### Which of the crystals of space group P-3m1 that contain nickel has the product of resistivity and mean free path we want

We look for a crystal with a product of resistivity and mean free path of 13.30 ×10⁻¹⁶ Ω m², within 0.30 ×10⁻¹⁶ Ω m², among 10 crystals of space group P-3m1 that contain nickel, calculating one candidate after another with PBE in VASP 6.6.1. Previous calculations supply the volume per atom of all the candidates, gathered in the table below.

```
candidate  volume per atom (Å³)
Ga3Ni2                    14.16
BeAl2Ni3                  11.17
Al3NiCu2                  12.85
Al3NiRu2                  13.03
FeCoNi2                   11.07
FeNi2Pt                   12.64
Be2AlNi3                  10.10
In3Ni2                    18.28
Al3Ni2                    13.88
Ni2Ge3                    15.12
```

Looking at earlier results for crystals of space group P-3m1 that contain nickel, a larger volume per atom generally comes with a larger product of resistivity and mean free path. This trend, limited to crystals of space group P-3m1 that contain nickel, shapes the search.

First up is Be2AlNi3: its product of resistivity and mean free path comes out at 6.86 ×10⁻¹⁶ Ω m².

To bring the value up, the next choice has a larger volume per atom: Ga3Ni2, at 14.16 Å³, giving 13.19 ×10⁻¹⁶ Ω m².

With that result, the search has found its crystal, after two runs.